**Finding a target bulk modulus among crystals that contain titanium**

Among 9 crystals that contain titanium, we look for one whose bulk modulus equals 152 GPa within 5 GPa. UPET calculates the bulk modulus at the PET-OMAD-S level for one candidate at a time. For each candidate, the formation energy is known from earlier calculations and appears in the following table.

\begin{tabular}{lr}
\hline
candidate & formation energy (eV/atom) \\
\hline
ZrTiC2 (P-6m2) & -0.7716 \\
Ti3Nb3Al2C4 (P3m1) & -0.7520 \\
TiTa2WSi4 (Pmm2) & -0.3547 \\
TiNb2Si6 (C222) & -0.6605 \\
Ti2MoN3 (P-3m1) & -1.4052 \\
Ti4TaNbRu6 (Amm2) & -0.5869 \\
TiPdSi2 (Pmc2\_1) & -0.5584 \\
Ti4Ta2NbMoC8 (Pm) & -0.7442 \\
Hf5Ti5Nb2 (Pc) & 0.0719 \\
\hline
\end{tabular}

Earlier results show a trend within crystals that contain titanium. A higher formation energy mostly comes with a lower bulk modulus, which points to the next candidate. The first candidate is Hf5Ti5Nb2, with a bulk modulus of 98 GPa. To raise the value, we pick a crystal with a lower formation energy, TiPdSi2 at -0.5584 eV/atom. It gives 146 GPa. Fitting a straight line to the last two points gives a formation energy of roughly -0.6372 eV/atom. Of the remaining crystals, TiNb2Si6 comes closest at -0.6605 eV/atom. It yields 153 GPa. This crystal meets the target of 152 GPa, so the search ends after three runs.